Among 9 carbon-doped crystals, one with a maximum gap near the Fermi level of 1.374 eV, within 0.090 eV, was searched for by calculating candidates one by one with PBEsol in the unnamed code.

For each candidate, the table below lists the distance to the site's neighbours from earlier calculations.

```
candidate  crystal structure                            defect  mean distance to neighbours (Å)
BN                         –  C-doped, sheet, cell of 32 atoms                            1.509
Sc3AlInN5                 Cm         C-doped, cell of 30 atoms                            2.247
ScTaO4                  P2/c         C-doped, cell of 24 atoms                            2.180
SiGe5N8                   Cc         C-doped, cell of 28 atoms                            1.897
Sc4InN5                 C2/m         C-doped, cell of 30 atoms                            2.272
Y2Sc2InN5                R3m         C-doped, cell of 30 atoms                            2.369
ZnSiN2                   R3m         C-doped, cell of 28 atoms                            1.903
MgZnSi2N4                 Pc         C-doped, cell of 32 atoms                            1.815
CdSiN2                Pna2_1         C-doped, cell of 32 atoms                            1.836
```

The choice of the next candidate was based on earlier results for carbon-doped crystals, in which a larger distance to the site's neighbours mostly accompanies a smaller maximum gap near the Fermi level.

We began with C-doped SiGe5N8, whose maximum gap near the Fermi level comes out as 1.548 eV.

Next, C-doped ZnSiN2 was chosen for its larger distance to the site's neighbours of 1.903 Å, since the previous value was too high. It yields 1.314 eV.

No other candidates were needed, because this crystal meets the target of 1.374 eV within the tolerance.